The aim here is to find the thickness of a film with (010) faces that gives ZnPbO2 (P2_1/m) a mean nearest-neighbour distance of 1.9207 Å within 0.0030 Å. All calculations were done with r2SCAN in the unnamed code. Only 5.5, 9.2, 12.9 and 16.5 Å can be used as settings.

I started at 9.2 Å, which gives 1.9659 Å. Because the result is too high and a single point gives no direction, the next run was at 5.5 Å. It yields 1.9192 Å. This is within the tolerance of the target, so I stopped the search here.